The product of resistivity and mean free path of Rb (bcc) as a function of the pressure

To determine the pressure at which Rb (bcc) attains a product of resistivity and mean free path of 20.251 ×10⁻¹⁶ Ω m², within 0.400 ×10⁻¹⁶ Ω m², a series of PBEsol calculations was carried out in ABINIT. Calculations are available only at 0, 1.5, 3, 4.5 and 6 GPa, so the search is confined to these settings.

The search begins at 0 GPa, where the value is 24.870 ×10⁻¹⁶ Ω m².

With the first run placed at one end of the range of settings and its result too high, the remaining candidates all lay on one side, and the following run, at 3 GPa, gave 17.979 ×10⁻¹⁶ Ω m².

According to a linear estimate from the last two runs, the target lies near 2.0 GPa. At 1.5 GPa, the nearest setting available, the calculation yields 20.342 ×10⁻¹⁶ Ω m².

That result falls within the tolerance, which brought the search to an end.

The following table gathers all of the runs described above, arranged in the order in which they were made.

| pressure (GPa) | resistivity × mean free path (×10⁻¹⁶ Ω m²) |
|---|---|
| 0 | 24.870 |
| 3 | 17.979 |
| 1.5 | 20.342 |